This section determines the thickness of a film with (010) faces at which Ga3InAs2P2 (Cm) attains an ionisation energy of 5.352 eV, within 0.010 eV, using PBEsol calculations carried out in Quantum ESPRESSO. Calculations are available at 4, 6, 8 and 10 Å and at no other settings.

We begin at 8 Å, where the calculation yields 5.138 eV. With only one value, and that one below the target, the direction of the next step is not yet known. A run at 4 Å is therefore added, giving 5.353 eV. With 5.353 eV at 4 Å, the target of 5.352 eV is reached within the tolerance. The search took two runs.